We next determine the share of Te replaced by Se that gives PdTe2 (Pa-3) a volume per atom of 20.94 Å³, within 0.20 Å³, through a series of r2SCAN calculations in the unnamed plane-wave code. Runs are available at 0, 37.5, 50, 87.5 and 100 % and at no other settings.

A first run at 0 % returns 24.71 Å³.

Because the first run was already at a limit of the range and came out too high, the remaining choices all fall on one side. 50 % was next in line and produced 22.57 Å³.

Following a straight line through the two most recent runs, we expect the target around 88 %. At 87.5 %, the nearest available setting, we obtain 20.84 Å³.

This is within the tolerance of the target value, so the search ends here after three runs.